Among 13 films with (010) faces, the search is for a crystal with a minimum direct gap of 1.82 eV, allowing 0.20 eV. Each candidate's minimum direct gap is computed in turn with r2SCAN in the unnamed plane-wave code.

Previous calculations have established the mean nearest-neighbour distance of all the candidates, which are summarised in the table below.

<table>
<tr><th>candidate</th><th>crystal structure</th><th>film</th><th>mean nearest-neighbour distance (Å)</th></tr>
<tr><td>ScAlN2(010)</td><td>Pna2_1</td><td>3.4 Å</td><td>1.8421</td></tr>
<tr><td>Cd2Hg3Te3Se2(010)</td><td>Cm</td><td>4.6 Å</td><td>2.6528</td></tr>
<tr><td>InCdAgSe3(010)</td><td>Cm</td><td>8.5 Å</td><td>2.5742</td></tr>
<tr><td>Mg2Cd3Te3Se2(010)</td><td>Cm</td><td>6.7 Å</td><td>2.6360</td></tr>
<tr><td>Nb2O5(010)</td><td>Pmmn</td><td>19.3 Å</td><td>1.8569</td></tr>
<tr><td>Li2O(010)</td><td>Pnma</td><td>9.3 Å</td><td>1.8804</td></tr>
<tr><td>Ag2SnTe2Se(010)</td><td>Cmc2_1</td><td>13.4 Å</td><td>2.6749</td></tr>
<tr><td>GaIn4Sb3As2(010)</td><td>Cm</td><td>6.7 Å</td><td>2.6498</td></tr>
<tr><td>HfO2(010)</td><td>Pnma</td><td>4.9 Å</td><td>2.0060</td></tr>
<tr><td>NaLi2Sc3N3Cl3(010)</td><td>Cm</td><td>10.0 Å</td><td>2.1747</td></tr>
<tr><td>TaAlO4(010)</td><td>Pbcn</td><td>5.6 Å</td><td>1.7963</td></tr>
<tr><td>AlGaInP3(010)</td><td>Imm2</td><td>7.9 Å</td><td>2.3741</td></tr>
<tr><td>Na2LiRh3O6(010)</td><td>C2/m</td><td>9.4 Å</td><td>2.0548</td></tr>
</table>

Earlier results for films with (010) faces show that those with a larger mean nearest-neighbour distance mostly have a smaller minimum direct gap, and this guides the choice among the candidates.

Beginning with ScAlN2(010), the minimum direct gap is found to be 2.49 eV.

Too high, then. Moving to a larger mean nearest-neighbour distance leads to HfO2(010) (2.0060 Å), for which the calculation returns 5.25 eV.

Despite its mean nearest-neighbour distance, HfO2(010) leaves the value further from the target than before. The guide is imperfect, and the search goes on from here. With the value above the target, Ag2SnTe2Se(010) is chosen for its larger mean nearest-neighbour distance of 2.6749 Å. Its result is 0.57 eV.

The target should lie near a mean nearest-neighbour distance of 2.4962 Å, by a straight line through the last two results. InCdAgSe3(010) has 2.5742 Å, the nearest value left. The calculation gives 1.48 eV.

The result falls short of the target, and the search turns to a smaller mean nearest-neighbour distance. The choice is AlGaInP3(010), at 2.3741 Å, which yields 1.92 eV.

With this value close to 1.82 eV, the search has found its crystal after five runs.